## The pressure at which K2NbSbO6 (P4/mmm) attains a given change in volume per atom

At what pressure does the change in volume per atom of K2NbSbO6 (P4/mmm) come to -6.8 %, within 0.3 %? This is settled by calculations with PBEsol in VASP 6.6.1. Calculations are available only at 5, 10, 15 and 20 GPa.

The search starts at 5 GPa, which gives -2.6 %.

The first run, at the extreme end of the available settings, gives a value above the target, so only the settings on one side remain. The next is 10 GPa, which gives -4.9 %.

A straight line through the last two runs reaches the target at about 14.1 GPa. The nearest available setting, 15 GPa, gives -6.9 %.

The result meets the target of -6.8 % within the tolerance, so the search stops here.